### Finding the pressure that gives GeBi2Te4 (R-3m) a chosen volume per atom

This search looks for the pressure at which the volume per atom of GeBi2Te4 (R-3m) equals 32.54 Å³, to within 0.10 Å³. All runs are done with rev-vdW-DF2 in VASP 6.6.1. A run can be set up at 0, 1.5, 3 and 4.5 GPa, but not at any other setting.

The first setting is 1.5 GPa, and it gives 31.31 Å³.

The current result is too low, and pressure lowers the volume per atom. The search therefore continues with 0 GPa, which gives 32.50 Å³. This is within the tolerance, and the search ends after two runs.